Search among films with (11-20) faces for a target electron affinity

We searched 13 films with (11-20) faces for one with an electron affinity of 4.177 eV (within 0.090 eV). Candidates were calculated one after another with PBE+D3(BJ) in SIESTA 5.4.2. Structure relaxation had been done in advance, with PBE.

From earlier calculations we had the following values of band gap for the candidates.

| candidate | crystal structure | film | band gap (eV) |
|---|---|---|---|
| AlGaCu2O4(11-20) | P-3m1 | 4.4 Å | 0.93 |
| Ga2In3As3P2(11-20) | R3m | 8.4 Å | 1.22 |
| AlIn4As3P2(11-20) | R3m | 8.5 Å | 1.26 |
| ZnCdTe2(11-20) | P3m1 | 4.5 Å | 2.73 |
| SiSnC2(11-20) | P3m1 | 8.4 Å | 0.33 |
| LiInTe2(11-20) | P3m1 | 6.9 Å | 1.18 |
| Mg3ZnO4(11-20) | R-3m | 6.0 Å | 1.46 |
| Zn2SeS(11-20) | P3m1 | 5.9 Å | 2.79 |
| LaAgO2(11-20) | P6_3/mmc | 9.6 Å | 2.39 |
| SrMg2N2(11-20) | P-3m1 | 3.6 Å | 0.68 |
| BeCdTeSe(11-20) | P3m1 | 12.5 Å | 1.72 |
| MgHgTeSe(11-20) | R3m | 6.7 Å | 1.66 |
| Al3GaAs3P(11-20) | R3m | 8.0 Å | 1.22 |

Among films with (11-20) faces, a larger band gap had mostly gone with a smaller electron affinity in earlier results, and we chose candidates accordingly. For MgHgTeSe(11-20), the first candidate, the result was 3.562 eV. The result fell short of the target, so we went to LiInTe2(11-20), whose band gap of 1.18 eV is smaller. It gave 4.123 eV. So this was the crystal in question, found after two runs.